To identify a crystal with a density of 6.5 g/cm³ (tolerance 0.1 g/cm³) among 12 crystals of space group Cm, GFN1-xTB calculations were run in tblite 0.8.0 for one candidate at a time. The following table gives the mean atomic mass of each candidate, which was available beforehand.

```
candidate    mean atomic mass (u)
Si5Ge3                         45
WMo4S10                        59
ZrNbMo4S12                     53
InB5As6                        52
B4AsP3                         26
AlB3AsN3                       22
Al3InAsP3                      45
Al4GaInP6                      40
Ga4As2PN                       59
Al3Ga3SbAs5                    66
Si3PbC4                        42
WMoS4                          68
```

Among crystals of space group Cm, earlier results showed that the density was mostly higher where the mean atomic mass was higher, and candidates were chosen accordingly.

For InB5As6, the first crystal calculated, the result was 5.7 g/cm³.

The next candidate, Ga4As2PN, was chosen for its higher mean atomic mass of 59 u, because the previous value was too low. It gave 4.8 g/cm³.

The result of Ga4As2PN did not follow the expected trend and moved away from the target. This indicated that the mean atomic mass did not account for everything, and the search proceeded. As the last result was too low, the search moved to a higher mean atomic mass and took WMoS4 (68 u), giving 6.6 g/cm³.

This crystal met the requirement, and the search ended after three runs.